I want to find the pressure at which the volume per atom of GeSn4Te4Se (R3m) reaches 29.70 Å³, within 0.20 Å³, using PET-OMat-S calculations in UPET. Runs are possible at 0, 1.5, 3 and 4.5 GPa and at no other setting.

The first run, at 0 GPa, gives 31.30 Å³.

Result is too high. From physics, pressure lowers the volume per atom. Next I ran 1.5 GPa, and it gave 29.80 Å³.

That matches 29.70 Å³ within tolerance. Done.